The biaxial strain in the (001) plane required for a chosen strain normal to the plane in K2SeBr6 (Fm-3m)

We wish to determine the biaxial strain in the (001) plane for which K2SeBr6 (Fm-3m) has a strain normal to the plane of -0.6 %, allowing a tolerance of 0.1 %. Each trial is a calculation with PBEsol, carried out in VASP 6.6.1. Only the settings -1, -0.5, +0.5 and +1 % may be used for runs. Intermediate values are not accessible.

Starting at -0.5 %, we obtain 0.5 %.

Because a crystal that is stretched in a plane usually gets thinner across it, a result that is too high tells us on which side of the current setting to look. The next run uses +0.5 % and yields -0.5 %.

This agrees with the target within the tolerance, and the search concludes.